The question addressed here is which of 11 crystals that contain cadmium reaches a volume per atom of 25.749 Å³, with a tolerance of 0.800 Å³. It is answered by calculating the volume per atom with PET-MAD-S 1.6 in UPET, candidate by candidate. The table below gives the known mean atomic mass for every candidate.

```
candidate,structure,mean atomic mass (u)
AlInCdO4,R3m,45
Zn3CdTe2S2,Amm2,78
Cd2TeSe,R3m,108
ZnCdPb2As4,I-4,111
SrCaCd4Sb4,P-3m1,106
Ga2Cd3Pt3,Pmm2,133
BaCd2Sb2,P-3m1,121
NaYCdN2,P-4m2,50
MgZn5Cd2Te8,P3m1,100
MgCdC12,P6/mmm,20
Cd3Se3O10,P2_1,46
```

Earlier results for crystals that contain cadmium show that those with a higher mean atomic mass mostly have a larger volume per atom. This trend guides the choice of the next candidate.

Cd3Se3O10 is taken as the starting candidate, and its volume per atom is found to be 14.329 Å³.

This lies below the target. With its higher mean atomic mass of 106 u, SrCaCd4Sb4 is calculated next and gives 29.795 Å³.

A linear estimate from the two most recent results places the target near a mean atomic mass of 90 u. The closest remaining candidate is MgZn5Cd2Te8 (100 u), which yields 30.744 Å³.

Contrary to expectation, MgZn5Cd2Te8 gives a value further from the target. The mean atomic mass is evidently not the only factor, and the search proceeds. With the value too high, Zn3CdTe2S2 is chosen next for its lower mean atomic mass of 78 u. The calculation returns 25.307 Å³.

The deviation from the target is within the tolerance, which identifies this crystal as the one sought.